The task is to find, among 10 crystals that contain phosphorus, one with a band gap of 2.30 eV, to within 0.06 eV. Each candidate is calculated separately with mBJ in VASP 6.6.1. All structures were first relaxed with PBE. Only then were the listed properties calculated, with a different method. The following table gives the known mean atomic mass of every candidate.

```
candidate,structure,mean atomic mass (u)
AlIn3Sb2P2,Cm,84.61
Al2SbP,Cm,51.67
B6AsP2N3,P31m,20.31
GaP,wurtzite,50.35
PbSbPO6,P312,50.66
In3AsP2,C222_1,80.22
Ga5As2P3,I-4m2,59.14
In3AsP2,I-4m2,80.22
GaInP2,R3m,61.62
Al3GaP4,P-43m,34.32
```

For crystals that contain phosphorus, previous results suggest a simple guide: where the mean atomic mass is higher, the band gap is mostly smaller. The candidates are picked with this in mind.

First calculated is In3AsP2 (C222_1), and the result is 1.06 eV. The value is too low. A lower mean atomic mass should help, so GaP (50.35 u) is next. Its result is 2.21 eV. Because this is too low, we try Al3GaP4, which has a lower mean atomic mass (34.32 u), and obtain 2.47 eV. No crystal was found. Taken together, the computed values and the search rule indicate that the wanted mean atomic mass lies between 34.32 u and 50.35 u. None of the candidates not yet computed falls there. Of the crystals computed, GaP came closest, with 2.21 eV.